This section describes a search for the pressure that brings the Young's modulus of CaS (rock salt) to 111 GPa, within a tolerance of 1 GPa. All runs used PET-OMAD-S in UPET. The setting can take only the values 0, 1, 2, 3 and 4 GPa, and no other values were available for the calculations.

We started at 0 GPa, which gives 99 GPa. Because the first run was made at an extreme setting and its value came out too low, the search can move in one direction only. With 2 GPa, the result is 104 GPa.

A straight line through the last two runs reaches the target at about 4.8 GPa. The nearest available setting is 4 GPa, which gives 116 GPa. Fitting a straight line to the last two points gives an estimate of about 3.2 GPa. The next run is at the nearest available setting, 3 GPa, and gives 111 GPa. This is within the tolerance of the target, and the search ends here.